## Search over biaxial strain in the (0001) plane for a given strain normal to the plane of Cu6TeSe5 (P3m1)

The aim is to find the biaxial strain in the (0001) plane at which the strain normal to the plane of Cu6TeSe5 (P3m1) reaches 1.206 %, within 0.100 %. This is determined from PET-MAD-S 1.6 calculations in UPET. No runs can be made at settings other than -2, -1, +1 and +2 %.

At +1 %, the first calculation gives -0.509 %. The last result is too low. Given that a crystal that is stretched in a plane usually gets thinner across it, the search moves to -2 %. This setting yields 1.173 %. This meets the target within the tolerance. The search ends after two runs.